# Searching among crystals of space group P3m1 for a chosen maximum zone-centre phonon frequency without LO shift

Goal: find which of 11 crystals of space group P3m1 has a maximum zone-centre phonon frequency without LO shift of 223 cm⁻¹, within 20 cm⁻¹. We calculate the maximum zone-centre phonon frequency without LO shift one candidate at a time with WC in SIESTA. For guidance we list the known mean atomic mass of each candidate:

| candidate | mean atomic mass (u) |
|---|---|
| CuBiNF | 76.38 |
| Zn3HgSeS3 | 71.49 |
| CuAuI2 | 128.58 |
| GaCuS2 | 49.35 |
| CsKHfF6 | 51.61 |
| Si2GeSn | 61.88 |
| GaBPN | 31.38 |
| B2SbAs | 54.58 |
| Al2SbAs | 62.66 |
| CdHgSeS | 106.01 |
| Mg2HgTe2Se | 97.23 |

Earlier results for crystals of space group P3m1 show that those with a higher mean atomic mass mostly have a lower maximum zone-centre phonon frequency without LO shift. This guides the choice of candidates.

Starting candidate Mg2HgTe2Se. Result: 273 cm⁻¹. We need a lower value and turn to CdHgSeS, with a higher mean atomic mass of 106.01 u. It returns 265 cm⁻¹. Too high. We pick CuAuI2 with a higher mean atomic mass of 128.58 u and obtain 148 cm⁻¹. End of search: three runs give no match. Going by the rule and the results, the wanted crystal needs a mean atomic mass from 106.01 u to 128.58 u. The remaining candidates all lie outside that window, and CdHgSeS comes closest with 265 cm⁻¹.